To find out which biaxial strain in the (0001) plane gives InSe (P-6m2) a volume per atom of 28.201 Å³, within 0.040 Å³, we carry out a series of LDA calculations in CP2K. Calculations are available only at the following settings: -2.4, -1.6, -0.8 and 0 %.

A first calculation at −0.8 % yields 27.955 Å³.

The value so far is too low. Since stretching a crystal usually gives it more volume, the next setting to try is 0 %, which gives 28.214 Å³. Since this agrees with 28.201 Å³ within the tolerance, the search is complete after two runs.